A prescribed volume per atom for SnO (litharge) and the isotropic strain required to reach it

The aim is to find the isotropic strain that brings the volume per atom of SnO (litharge) to 14.31 Å³, within 0.20 Å³. This is done by a sequence of calculations with PBEsol in the unnamed code. The settings open to calculation are restricted to -4.29, -1.78, 0, +0.27 and +4.54 %.

The starting point is +0.27 %, for which 16.33 Å³ is found. Because the current result is too high and a stretched lattice has more volume per atom, the search proceeds to -1.78 %. The value found there is 15.35 Å³.

A linear estimate from the last two runs places the target at about -3.96 %. The run is therefore made at -4.29 %, the nearest available setting, and yields 14.21 Å³. The tolerance is thereby met, and no further runs are needed.